Calculations with mBJ in VASP are used to determine the biaxial strain in the (11-20) plane at which Mg3ZnO4 (P3m1) attains a minimum direct gap of 3.783 eV, to within 0.010 eV. It should be said that the structures were not relaxed in these calculations but had been relaxed beforehand with PBEsol. The calculations, however, can be carried out only at the settings -3, -1.5, 0, +1.5 and +3 %, and the answer must therefore be sought among these values.

At 0 %, the starting point, the result is 3.959 eV. The value so far lies above the target, but one run alone does not reveal the direction in which to move, so a second is made at +3 %, giving 3.778 eV. This lies within the tolerance, and the search ends here.